### Searching crystals of two elements for a target Young's modulus

Which of 13 crystals of two elements has a Young's modulus of 77.2 GPa, within 10.0 GPa? I calculate the Young's modulus with BLYP in SIESTA 5.4.2, one candidate at a time.

The volume per atom of each candidate is known from earlier calculations and is listed below.

```
candidate,structure,volume per atom (Å³)
CoRu,NiAs type,13.06
AlN,NiAs type,8.97
TiN,rock salt,9.98
NiSi,P2_13,12.18
Si3N4,P6_3/m,10.96
MgF2,fluorite,10.70
AlN,rock salt,8.77
VIr,P4/mmm,14.45
NiSi,NiAs type,13.50
NbN,rock salt,11.31
SrF2,fluorite,17.28
WO3,P4/nmm,14.77
WO3,P6/mmm,15.66
```

I chose candidates with this in mind: among crystals of two elements, earlier results show that the Young's modulus is mostly lower where the volume per atom is larger. For WO3 (P6/mmm), the first candidate, I get 268.9 GPa. Too high, so next comes SrF2 with a larger volume per atom of 17.28 Å³, giving 83.9 GPa. So this crystal is the one I was looking for, found after two runs.